The aim is to find the pressure at which Sc2GaInO6 (P-6m2) has a mean nearest-neighbour distance of 2.0248 Å (within 0.0010 Å), using PBEsol calculations carried out with VASP. At 0, 1.5, 3 and 6 GPa, and at no other setting, runs could be performed.

The first run, at 0 GPa, gives 2.0311 Å.
So far the result is too high, and pressure usually brings the atoms closer together. The search therefore moves to 1.5 GPa, where the value is 2.0253 Å.
This lies within the tolerance, so the search ends here.